This memo records a search among 12 crystals of space group P4/m for a density of 9.37 g/cm³ within 0.20 g/cm³, calculating one candidate at a time with MACE-MPA-0 in MACE.

For guidance, the already known mean atomic mass of the candidates is tabulated below.

```
candidate,mean atomic mass (u)
Li2BiSbO6,44.06
HfGe2SnO6,53.85
Sr2ZrHfO6,54.09
Li2VBiO6,36.98
Fe5CoRh4,74.98
Sr2HfTiO6,49.76
HfSnPb2O6,80.76
Te3SeO12,40.86
Sr2ZrNbO6,45.54
Li2NbBiO6,41.18
Li2TaAsO6,36.57
ReMoS6,59.32
```

Guide for crystals of space group P4/m: a higher mean atomic mass mostly means a higher density, according to earlier results.

Starting with ReMoS6, the calculated density is 4.69 g/cm³. The last value is too low. Moving to a higher mean atomic mass, the next candidate is HfSnPb2O6, with 80.76 u. It gives 9.53 g/cm³. HfSnPb2O6 gives 9.53 g/cm³, which meets the target. Search complete.